At which share of Au replaced by W does the mean nearest-neighbour distance of Au (bcc) come to 2.76 Å, within 0.01 Å? Calculations with PET-OMat-S, performed in UPET, are used to answer this. Calculations are available only at the following settings: 0, 25, 50, 75 and 100 %.

A first calculation at 75 % yields 2.78 Å. This is above the target. As a single run does not show in which direction to move, a second run is made at 25 %. It gives 2.82 Å. From a straight line through the previous two points, the target should be reached at roughly 100 %. The next run, at 100 %, gives 2.76 Å. The result agrees with the target of 2.76 Å within the tolerance, so no further runs are needed.